The question here is which biaxial strain in the (0001) plane gives WMo3N4 (P3m1) a mean nearest-neighbour distance of 2.1554 Å, within 0.0010 Å. I calculated it with PET-OMat-S in UPET. The only settings available for runs are -1.6, -0.8, 0, +0.8 and +1.6 %.

At −0.8 % the result is 2.1598 Å. The result so far is too high. Since stretching a crystal usually moves its atoms apart, I moved to −1.6 %, which gives 2.1548 Å. This lies within the tolerance, which ends the search after two runs.